Suppose we need the volume per atom of TiS2 (Fd-3m) to be 18.74 Å³, within 0.01 Å³. We find the strain along [001] under uniaxial stress that achieves this by calculating with GFN1-xTB in tblite 0.8.0 at one setting after another. Runs were not possible at arbitrary settings. We could use -2.4, -1.6, -0.8 and 0 % and no others.

To start, we try 0 %, which gives 18.76 Å³. The result so far is too high. Since stretching a crystal usually gives it more volume, the next setting should lie on the side that corrects this, so we ran −0.8 %, which gave 18.74 Å³. This meets the target within the tolerance, and the search stops here. All together, two runs were made.